Finding the biaxial strain in the (001) plane that gives MoO3 (P2_1/m) the wanted minimum direct gap

At what biaxial strain in the (001) plane does the minimum direct gap of MoO3 (P2_1/m) come to 4.99 eV (within 0.01 eV)? To find out, we ran M06 calculations in VASP 6.6.1. We relaxed the structures with r2SCAN+rVV10 first and then ran the calculations on them. Runs can only be done at the following settings: -1.5, -1, -0.5 and 0 %.

We start at 0 % and get 5.04 eV. The first run already used the setting at one end of the range, and the result came out too high. That leaves only the settings on one side, so the next run uses -0.5 %, which gives 4.99 eV. That lands within the tolerance, so we are done after two runs.